### Looking through crystals of space group P3m1 for a target shear modulus

Here is how I searched the 12 crystals of space group P3m1 for one with a shear modulus of 55.17 GPa, to within 3.00 GPa. Each shear modulus was calculated separately with SevenNet-0 in SevenNet.

The table below lists the mean nearest-neighbour distance of each candidate, taken from earlier calculations.

| candidate | mean nearest-neighbour distance (Å) |
|---|---|
| Hg3TeSeS | 2.679 |
| Al3Sb2As | 2.575 |
| AlGaBAs3 | 2.292 |
| Cd7HgTe2S6 | 2.607 |
| GaAlN2 | 1.924 |
| TaSi3C4 | 1.909 |
| MgCd2NiO4 | 2.058 |
| TaNb2Co8Mo | 2.485 |
| Mg4SiGeO8 | 1.823 |
| TaWCN | 2.213 |
| TaNbN2 | 1.962 |
| Mn2HgTe2Se | 2.685 |

In earlier results for crystals of space group P3m1, the ones with a larger mean nearest-neighbour distance mostly have a lower shear modulus, so I picked candidates with that in mind. For MgCd2NiO4, the first one I calculated, the result was 20.72 GPa. That is too low, so next I took a crystal with a smaller mean nearest-neighbour distance: Mg4SiGeO8, whose mean nearest-neighbour distance is 1.823 Å. It gave 55.48 GPa. That makes this crystal the one being looked for, and the search stops here.